Among 15 crystals that contain oxygen, we searched for one with a maximum zone-centre phonon frequency without LO shift of 838 cm⁻¹ to within 20 cm⁻¹. Each candidate was calculated in turn with PET-OMAD-S as implemented in UPET. For each candidate, the mean nearest-neighbour distance has been calculated previously. The values are collected below.

| candidate | structure | mean nearest-neighbour distance (Å) |
|---|---|---|
| HfSiO4 | I4_1/amd | 1.7107 |
| VWO4 | Cmmm | 1.9319 |
| SiGe2PbO8 | Cmm2 | 1.8609 |
| SrTi2PbO6 | P4/mmm | 2.1126 |
| LaZnPO | P4/nmm | 2.4196 |
| Sr2CaO3 | P-3m1 | 2.4884 |
| PbZrO3 | P4mm | 2.1324 |
| SiPbO3 | cubic perovskite | 2.0072 |
| HfTiO4 | I-4m2 | 1.9778 |
| ZrO2 | Pca2_1 | 2.0647 |
| ZrSiO | P4/nmm | 2.2295 |
| SnSiO4 | I-4 | 1.6859 |
| AlCuO2 | P6_3/mmc | 1.8667 |
| BeO | P4_2/mnm | 1.6181 |
| ScVO4 | Cmcm | 1.7658 |

In earlier results for crystals that contain oxygen, crystals whose mean nearest-neighbour distance is larger mostly have a lower maximum zone-centre phonon frequency without LO shift. We rely on this trend when selecting candidates. The first candidate was ZrO2, with a maximum zone-centre phonon frequency without LO shift of 699 cm⁻¹. The value was too low. The next candidate, AlCuO2, has a smaller mean nearest-neighbour distance of 1.8667 Å, and it gave 825 cm⁻¹. It is therefore the crystal that was looked for. The search required two runs.